At which biaxial strain in the (0001) plane does the maximum zone-centre phonon frequency without LO shift of ZnCdO2 (P3m1) come to 506.93 cm⁻¹, within 0.70 cm⁻¹? This is determined here by calculations with MACE-MPA-0, carried out in MACE 0.3.16. Runs can be performed at 0, +0.5, +1 and +1.5 %, and at no settings in between.

The first run, at 0 %, gives 512.35 cm⁻¹. The opening run sat at one end of the available settings, and the value it produced was too high. The remaining candidates all lie on one side, so +0.5 % comes next. Its result is 507.40 cm⁻¹. This meets the target of 506.93 cm⁻¹ within the tolerance, so the search stops after two runs.